This study seeks the pressure that brings the mean nearest-neighbour distance of Si6SnC3 (Cm) to 1.9512 Å, within 0.0020 Å, by means of GFN1-xTB calculations with tblite. Calculations could be carried out only at 0, 3, 6 and 9 GPa.

The first run, at 0 GPa, gives 1.9850 Å. The current value is too high. As pressure usually brings the atoms closer together, the appropriate next setting is 6 GPa, for which the calculation returned 1.9605 Å. A linear estimate from the last two runs gives about 8.3 GPa. The nearest setting that can be used is 9 GPa, yielding 1.9501 Å. The value thus meets the target of 1.9512 Å within the stated tolerance, and the search ends here after three runs.

The table below lists each of the runs discussed, in the order of execution.

```
pressure (GPa),mean nearest-neighbour distance (Å)
0,1.9850
6,1.9605
9,1.9501
```